# Finding the biaxial strain in the (100) plane at which Si14GePb (P-42m) reaches a set density

Goal: the biaxial strain in the (100) plane at which the density of Si14GePb (P-42m) reaches 3.31 g/cm³, within 0.01 g/cm³. Calculations use PET-MAD-S 1.6 in UPET. The available settings are -2, -1, 0, +1 and +2 %. No others can be run.

The search starts at 0 %, which gives 3.27 g/cm³. Stretching a crystal usually lowers its density. The value so far is too low. So -1 % is tried next. It gives 3.31 g/cm³. This lies within the tolerance. The search ends.